# Setting the mean nearest-neighbour distance of TiGa5Cu2 (I4/mmm) by way of the biaxial strain in the (001) plane

At which biaxial strain in the (001) plane does the mean nearest-neighbour distance of TiGa5Cu2 (I4/mmm) reach 2.6287 Å, within 0.0020 Å? Calculations with PET-OMAD-S in UPET 0.3.1 should answer this. Only a fixed set of settings can be run here: -1, -0.5, 0, +0.5 and +1 %.

A first run at −1 % comes out at 2.6060 Å.

So far the result is too low. We know that stretching a crystal usually moves its atoms apart. That points to −0.5 %, which gives 2.6147 Å.

Drawing a straight line through the last two results gives roughly +0.30 %. The nearest setting we can use is +0.5 %, and it gives 2.6295 Å.

With 2.6295 Å at +0.5 %, the target is met after three runs.